Crystals of space group I4/mmm: search for a crystal with the required volume per atom

Among 10 crystals of space group I4/mmm, a crystal with a volume per atom of 13.277 Å³ (tolerance 0.500 Å³) was sought. Each candidate was calculated in turn with r2SCAN+rVV10 in VASP. The table below gives the known mean atomic mass for every candidate.

| candidate | mean atomic mass (u) |
|---|---|
| Ti2Pd | 67.38 |
| Cu2Ag | 78.32 |
| Li2PtH4 | 30.43 |
| Cr2Al | 43.66 |
| Zr4GeO10 | 39.83 |
| ZrAu2 | 161.72 |
| HfCo2Si2 | 70.51 |
| Nb | 92.91 |
| Ti2Te2C | 72.59 |
| PtBi2 | 204.35 |

Earlier results for crystals of space group I4/mmm showed that those with a higher mean atomic mass mostly had a larger volume per atom. This trend was used to choose the next candidate.

The initial candidate, PtBi2, yielded a volume per atom of 24.923 Å³. Since the value exceeded the target, Cu2Ag was chosen for its lower mean atomic mass of 78.32 u. The result was 13.300 Å³. This crystal fulfilled the target, 13.277 Å³, and the search ended after two runs.